I looked for the strain along [001] under uniaxial stress at which the density of states near the Fermi level of IrRuSi2 (P4/mmm) reaches 0.770 states/eV per atom, within 0.010 states/eV per atom, by calculating it with PBE in SIESTA. Only -1.5, 0, +1.5 and +3 % can be used as settings.

Starting at 0 %, I obtain 0.675 states/eV per atom.

This is below the target, and a single run does not show which way to go, so I made a second run at -1.5 %. It gives 0.616 states/eV per atom.

A straight line through the last two runs reaches the target at about +2.4 %. The nearest available setting is +3 %, which gives 0.856 states/eV per atom.

A linear estimate from the last two points gives about +1.4 %, so I chose the nearest available setting, +1.5 %. This yields 0.766 states/eV per atom.

This falls within the tolerance, which ends the search after four runs.